Which of 15 films with (110) faces has a surface energy of 1.2 J/m²? A deviation of up to 0.1 J/m² is accepted. The surface energy is computed with PBEsol in VASP 6.6.1, for one crystal after another.

The table below gives the known mean nearest-neighbour distance of each candidate. The values are taken from earlier calculations.

```
candidate	crystal structure	film	mean nearest-neighbour distance (Å)
MgSiAs2(110)	I-42d	6.3 Å	2.388
ZrSiO4(110)	I4_1/amd	7.0 Å	1.725
AlSb(110)	zinc blende	19.6 Å	2.662
LaTe(110)	rock salt	11.3 Å	3.135
GaP(110)	zinc blende	11.5 Å	2.334
ZrAlC2(110)	P4/mmm	6.8 Å	2.165
FeCo2Pt(110)	Pmmm	6.3 Å	2.453
ZnS(110)	zinc blende	5.7 Å	2.268
Pb2TeS(110)	P4/mmm	6.3 Å	2.835
EuS(110)	rock salt	4.0 Å	2.715
CsI(110)	CsCl type	19.1 Å	3.877
Ti(110)	fcc	10.0 Å	2.770
BN(110)	zinc blende	6.4 Å	1.506
In2Ge(110)	antifluorite	7.2 Å	2.901
NbInNi2(110)	P4/mmm	8.9 Å	2.512
```

In earlier results for films with (110) faces, the mean nearest-neighbour distance and the surface energy mostly move in opposite directions. Candidates with a larger mean nearest-neighbour distance are therefore expected to have a lower surface energy. This guides the choice.

The search begins with BN(110), which gives a surface energy of 3.2 J/m². The result lies above the target. The search moves to a larger mean nearest-neighbour distance. The next candidate is Pb2TeS(110), with 2.835 Å. It yields 0.1 J/m². The linear estimate through the last two points is a mean nearest-neighbour distance of about 2.363 Å. No remaining candidate matches it exactly. MgSiAs2(110) is nearest, at 2.388 Å, and gives 0.7 J/m². Fitting a straight line to the last two results gives a mean nearest-neighbour distance of about 2.015 Å. Of the candidates left, ZrAlC2(110) is closest, with 2.165 Å. It yields 1.3 J/m². The target of 1.2 J/m² is met by this crystal. The search stops after four runs.